## Finding the thickness of a hydrogen-capped film with (11-20) faces that gives Si (P6_3/mmc) a chosen ionisation energy

The thickness of a hydrogen-capped film with (11-20) faces is varied for Si (P6_3/mmc). The aim is an ionisation energy of 5.333 eV, with a tolerance of 0.030 eV. VASP computes each run with HSE06. Before these calculations, the structures had been relaxed with LDA. The available settings are 5.7, 7.6, 9.5 and 11.4 Å. No others can be used.

First run: at 11.4 Å, the value is 5.032 eV. An extreme setting was tried first. The value there is too low. Only one direction is left open. Setting 9.5 Å is run next. It yields 5.159 eV.

The last step went the right way but not far enough. So the next run is at 5.7 Å, further on. It gives 5.690 eV. Between 5.7 Å and 9.5 Å, the value passes the target. So we run at 7.6 Å. This gives 5.339 eV. That lies within the tolerance. The search took four runs.

All runs from the steps above are collected below in the order in which they were made.

```
thickness (Å),ionisation energy (eV)
11.4,5.032
9.5,5.159
5.7,5.690
7.6,5.339
```